Target for this series: a maximum zone-centre phonon frequency without LO shift of 704.07 cm⁻¹ for Sc3Ga2InN6 (P3m1), within 3.00 cm⁻¹, by adjusting the biaxial strain in the (0001) plane. Calculations are done with PBEsol in the unnamed plane-wave code. Calculations could be carried out only at the following settings: -3.6, -2.4, -1.2 and 0 %.

The series began at -1.2 %, with a result of 671.30 cm⁻¹. The value falls short of the target, and one run alone does not indicate the direction. A second run at -3.6 % gave 705.51 cm⁻¹. The target is thus met within the tolerance, and the search concludes.